Target: a transverse strain of -0.29 % for CaO (rock salt), within 0.05 %. Setting varied: strain along [110] under uniaxial stress. Method: PET-OMAD-S in UPET. Values are available at -2.4, -1.2, +1.2 and +2.4 %. Other settings have no entries.

Run 1 is at -1.2 %. The result is 0.27 %. The last value was too high. It is known that a crystal that is stretched in one direction usually shrinks across it. The next run therefore uses +2.4 %, and the result is -0.52 %. By a straight line through the last two points, the target lies at about +1.4 %. Nearest setting: +1.2 %. Result: -0.26 %. This is close enough to -0.29 %. The search is complete.